Which of 10 crystals that contain fluorine has a band gap of 6.0 eV, within 0.2 eV? I calculated the band gap with HSE06 in the unnamed code, one candidate at a time.

Each candidate's mean atomic mass was available before the search:

```json
[
  {"candidate": "SrF2 (fluorite)", "mean atomic mass (u)": 41.87},
  {"candidate": "RbCaF3 (cubic perovskite)", "mean atomic mass (u)": 36.51},
  {"candidate": "CsCdF3 (cubic perovskite)", "mean atomic mass (u)": 60.46},
  {"candidate": "KMgF3 (cubic perovskite)", "mean atomic mass (u)": 24.08},
  {"candidate": "BaBrF (P4/nmm)", "mean atomic mass (u)": 78.74},
  {"candidate": "KF (CsCl type)", "mean atomic mass (u)": 29.05},
  {"candidate": "ZnF2 (rutile)", "mean atomic mass (u)": 34.46},
  {"candidate": "KF (rock salt)", "mean atomic mass (u)": 29.05},
  {"candidate": "HgF2 (fluorite)", "mean atomic mass (u)": 79.53},
  {"candidate": "LiF (CsCl type)", "mean atomic mass (u)": 12.97}
]
```

In earlier results for crystals that contain fluorine, a higher mean atomic mass is mostly paired with a smaller band gap. I used that pattern to decide which candidate to try.

First up is KF (rock salt), with a band gap of 8.1 eV. That is too high, so next comes a crystal with a higher mean atomic mass: SrF2, with 41.87 u. It gives 9.0 eV. That step with SrF2 took me further from the target, which shows that the mean atomic mass is not everything. The search goes on. Since the value is too high, I chose BaBrF, with a mean atomic mass of 78.74 u, which is higher. The result is 6.1 eV. This is the crystal I was looking for, and the search ends after three runs.